The target is a lattice parameter a of 4.967 Å for AlGa3O6 (R3), within 0.002 Å. We calculate with PBEsol in the unnamed plane-wave code to locate the share of Ga replaced by Ge that gives it. Runs are available at 0, 4.76, 8.33 and 16.67 % and at no other setting.

A first calculation at 0 % gives 4.944 Å. The opening run at the edge of the range returns a value below the target. That leaves settings on one side only, and 4.76 % comes next, with a result of 4.959 Å. The last two runs define a straight line that hits the target at about 7.3 %. We calculate at the nearest available setting, 8.33 %, which gives 4.966 Å. This is within the tolerance, so the search ends.